# Finding the pressure that gives Li2S (antifluorite) the wanted bulk modulus

Question: which pressure brings the bulk modulus of Li2S (antifluorite) to 41.16 GPa, within 3.00 GPa? We use PBEsol calculations in VASP 6.6.1 to find out. Only the settings 0, 5, 10, 15 and 20 GPa can be used for the runs.

First we calculate at 20 GPa. This gives 111.88 GPa. The first run used the setting at one end of the range, and its value is too high. Only settings on one side are left. The next run uses 15 GPa. It gives 95.61 GPa. From the last two runs, a straight line points to about -1.7 GPa. We use 0 GPa, the nearest available setting. The result is 42.49 GPa. That meets the target of 41.16 GPa. No more runs are needed.

The following table gives each run from the steps above, in the order they were made.

```
pressure (GPa),bulk modulus (GPa)
20,111.88
15,95.61
0,42.49
```